# AlB2 (P6/mmm): adjusting biaxial strain in the (10-10) plane to reach a target density

This search concerns AlB2 (P6/mmm): which biaxial strain in the (10-10) plane gives a density of 3.093 g/cm³, within 0.006 g/cm³? Each run is a PBEsol calculation in VASP 6.6.1. The settings available for the runs are 0, +0.75, +1.5 and +2.25 %, and no others.

The search opens with a run at +2.25 %, which gives 3.054 g/cm³.

So far the result is too low. We know that stretching a crystal usually lowers its density, so the next run uses +0.75 %. It gives 3.135 g/cm³.

Following a straight line through the two latest results, the target should lie near +1.53 %. The run at +1.5 %, the nearest setting, gives 3.095 g/cm³.

That result is close enough to the target of 3.093 g/cm³, and we stop after three runs.